The Fermi velocity of Mo (bcc) is to be brought to 8.40 ×10⁵ m/s, within 0.01 ×10⁵ m/s, by varying the pressure. Each run is an r2SCAN calculation in GPAW. The accessible settings are limited to 0, 1.5, 3 and 4.5 GPa.

The search starts at 0 GPa, which gives 8.33 ×10⁵ m/s.
An extreme setting was tried first, and its value is too low. The search therefore moves to the remaining side, starting with 1.5 GPa, which yields 8.37 ×10⁵ m/s.
A straight line through the last two runs reaches the target at about 2.6 GPa. The nearest available setting is 3 GPa, which gives 8.41 ×10⁵ m/s.
The target 8.40 ×10⁵ m/s is met within the tolerance, and the search ends.

Every run made so far is collected below, earliest first.

\begin{tabular}{lr}
\hline
pressure (GPa) & mean Fermi velocity (×10⁵ m/s) \\
\hline
0 & 8.33 \\
1.5 & 8.37 \\
3 & 8.41 \\
\hline
\end{tabular}